The question is which biaxial strain in the (0001) plane brings the density of Co2Ni3Pd (P3m1) to 10.076 g/cm³, within 0.030 g/cm³. It is answered with PBEsol in VASP 6.6.1. Values are available at -4.5, -3, -1.5 and 0 %. Other settings have no entries.

The first run, at -4.5 %, gives 10.513 g/cm³. The value so far is too high. Since stretching a crystal usually lowers its density, the next run uses -1.5 %. It gives 10.074 g/cm³. The target is met within the tolerance. The search ends after two runs.